## Adjustment of biaxial strain in the (010) plane to reach the required in-plane stress of NaNO2 (Imm2)

For NaNO2 (Imm2), the biaxial strain in the (010) plane was sought at which the in-plane stress equalled -0.55 GPa to within 0.05 GPa. All runs used PBEsol in VASP 6.6.1. The calculations could be set up at -1, -0.5, +0.5 and +1 % and at no other settings.

Run one was done at -0.5 % and gave -0.26 GPa. Because more stretching needs more tensile stress, and because the value so far was too high, the search continued with -1 %. This run gave -0.54 GPa. This satisfied the target value, -0.55 GPa, within the tolerance. The search was stopped after two runs.